The aim is to identify, among 15 crystals that contain phosphorus, a crystal whose maximum zone-centre phonon frequency without LO shift is 755.07 cm⁻¹ within 30.00 cm⁻¹. Candidates are calculated sequentially with PET-OMAD-S, using UPET.

For each candidate, the mean atomic mass is known in advance. The values are as follows.

\begin{tabular}{lr}
\hline
candidate & mean atomic mass (u) \\
\hline
Rb2Zr2Au2PN3 (Fmm2) & 82 \\
AlIn4P5 (I-4m2) & 64 \\
La2Be3P4 (P-6m2) & 48 \\
VBi2PO8 (I-4) & 52 \\
La2PN (R-3m) & 81 \\
BaSrHgP2 (P3m1) & 97 \\
GaB2P3 (P3m1) & 31 \\
K4BeP2 (R-3m) & 32 \\
AlGa4P5 (I-4m2) & 46 \\
InCuSn2P4 (I-4) & 67 \\
Ba2PI (R-3m) & 108 \\
B2PN (Pmn2\_1) & 17 \\
MgGeP2 (I-42d) & 40 \\
TaNb2P3 (Fdd2) & 77 \\
Ga3As2P (I-4m2) & 65 \\
\hline
\end{tabular}

Earlier results show that for crystals that contain phosphorus the maximum zone-centre phonon frequency without LO shift is mostly lower when the mean atomic mass is higher. The choice of candidates follows this trend.

The search begins with MgGeP2, which gives 374.43 cm⁻¹. With the value too low, the next choice is B2PN, whose mean atomic mass of 17 u is lower. The calculation gives 995.33 cm⁻¹. A linear estimate from the last two results puts the target near a mean atomic mass of 26 u. The nearest remaining candidate is GaB2P3 (31 u), which yields 745.73 cm⁻¹. The result agrees with the target of 755.07 cm⁻¹ within the tolerance, and this crystal is therefore the one that was sought.